This search goes through 8 crystals of space group Immm, calculating the minimum direct gap of each in turn with LDA (VWN) in FLEUR, until one reaches 1.994 eV within 0.070 eV. All crystal structures had been relaxed with PBE before these calculations. Already known for every candidate is its mean atomic mass, given here.

```
candidate  mean atomic mass (u)
HfSi2SnO8                 40.11
Ce2ZrO6                   51.94
Hf2SnO6                   63.52
Pb3TeSe2                 151.19
Hf2TiO6                   55.65
HfTi3O8                   37.51
Pb3Se2S                  135.27
Si2GeSnO8                 31.29
```

Among crystals of space group Immm, earlier results show that a higher mean atomic mass mostly goes with a smaller minimum direct gap, and the choice follows this.

With Pb3TeSe2 as the starting point, the result is 0.339 eV. With the value too low, Ce2ZrO6 is tried next for its lower mean atomic mass of 51.94 u. Result: 1.962 eV. This is the crystal that was looked for. It meets 1.994 eV, and the search needed two runs.